I want to find which of the 11 crystals that contain sulfur reaches a density of 6.11 g/cm³, within 0.10 g/cm³. To answer this I calculate one candidate at a time with r2SCAN in VASP.

The table below gives the known mean atomic mass of each candidate.

```
candidate,structure,mean atomic mass (u)
MgCd3S4,Pm-3m,61
MgCdSnS3,P3m1,59
Mg3HgS4,P3m1,50
ZrS,P4/nmm,62
Zn2CdS3,Cmc2_1,57
ZnGa4As4S,R3m,68
MgCdSeS,Pmm2,62
Mg2Ge2Te3S3,Cm,67
Sc2GeS4,Cmme,42
Zn2Cd4Se5S,P3m1,84
Pt4Se3S,Pm-3m,131
```

Among crystals that contain sulfur, a higher mean atomic mass has mostly gone with a higher density in earlier results, so I chose the next candidate on that basis. Starting with Mg2Ge2Te3S3, I obtain a density of 4.30 g/cm³. Below the target, so next comes Zn2Cd4Se5S, whose mean atomic mass is higher at 84 u. It gives 5.32 g/cm³. Since the result is below the target, I picked a crystal with a higher mean atomic mass: Pt4Se3S, at 131 u. It gives 12.41 g/cm³. I am closing this search without a match after three runs. To reach 6.11 g/cm³, the results and the search rule put the required mean atomic mass between 84 u and 131 u, and I have no untried candidate in that interval. The nearest result came from Zn2Cd4Se5S, with 5.32 g/cm³.